Among 15 crystals that contain zinc, the question is which has a minimum direct gap of 3.31 eV, within 0.06 eV. To answer it, candidates are calculated in turn with PBE0 in VASP 6.6.1. All structures were first relaxed with PBE. Only then were the listed properties calculated, with a different method. The following table gives the known mean atomic mass of every candidate.

| candidate | mean atomic mass (u) |
|---|---|
| ZnCdTe2 (P3m1) | 108 |
| ZnSnO2 (P3m1) | 54 |
| Zn2TeS (P-4m2) | 73 |
| Zn5HgS6 (P3m1) | 60 |
| Zn3PbTe2SeS (Cm) | 96 |
| ZnCd2Se2S (I-4m2) | 80 |
| Ba3ZnP2O (P4/mmm) | 79 |
| MgZnTe2 (P3m1) | 86 |
| Zn3GeTeSe2S (Pm) | 73 |
| Mg2Zn3SeS4 (R3m) | 45 |
| CaMgZnN2 (P2/c) | 32 |
| Zn6Se5S (Cm) | 68 |
| Zn4CdS5 (R3m) | 53 |
| ZnHgSe2 (R3m) | 106 |
| MgZnIn4O8 (F-43m) | 48 |

To choose among the candidates, we use what earlier results for crystals that contain zinc show: a higher mean atomic mass mostly comes with a smaller minimum direct gap.

We begin with Mg2Zn3SeS4. Its minimum direct gap comes out as 3.55 eV. The value is too high. A higher mean atomic mass should help, so ZnSnO2 (54 u) is next. Its result is 2.34 eV. A straight line through the last two results puts the target at a mean atomic mass of about 47 u. Of the candidates left, MgZnIn4O8 comes nearest (48 u), and it gives 3.72 eV. A linear estimate through the last two results gives a mean atomic mass of about 50 u. Next is Zn4CdS5, with 53 u, the closest among the remaining candidates. The result is 3.29 eV. The result for Zn4CdS5, 3.29 eV, meets the target. In total the search needed four runs.